Tuning the volume per atom of GeO2 (rutile) by strain along [001] under uniaxial stress

For GeO2 (rutile), we seek the strain along [001] under uniaxial stress at which the volume per atom equals 9.44 Å³ within 0.01 Å³, using PBEsol calculations in GPAW. For reference, the available settings are -3, -2, -1 and 0 %, and no others.

We begin at 0 %, which gives 9.48 Å³. It is known that stretching a crystal usually gives it more volume. With the current value too high, the next setting to try is -1 %, which yields 9.46 Å³. A linear estimate based on the two most recent runs points to about -2.0 %. Running at the nearest setting, -2 %, gives 9.43 Å³. That is close enough to the target of 9.44 Å³, and the search stops here.

The following table gathers these runs in the sequence in which they were performed.

| strain (%) | volume per atom (Å³) |
|---|---|
| 0 | 9.48 |
| -1 | 9.46 |
| -2 | 9.43 |